I am looking for a crystal among 9 crystals that contain chlorine whose band gap is 5.856 eV, within 0.200 eV. Each candidate is calculated in turn with HSEsol in VASP 6.6.1. All structures had first been relaxed using PBE. The candidates and their known mean atomic masses are:

```
candidate     structure  mean atomic mass (u)
Cu2AsCl            P3m1                    59
RbCl          rock salt                    60
Rb2BrCl            P4mm                    72
Cs2SnPbI3Cl3       Pmmm                   108
CsCl          rock salt                    84
Li4Br3Cl          Pm-3m                    38
Cs2BrCl            P4mm                    95
KCl           rock salt                    37
SrHgPCl            Pmm2                    89
```

The choice is guided by earlier results for crystals that contain chlorine. In these, crystals with a higher mean atomic mass mostly have a smaller band gap.

First candidate: Li4Br3Cl, with a band gap of 6.293 eV. That is too high, so the next candidate should have a higher mean atomic mass: RbCl, with 60 u. It gives 6.022 eV. That matches the target of 5.856 eV, and the search stops after two runs.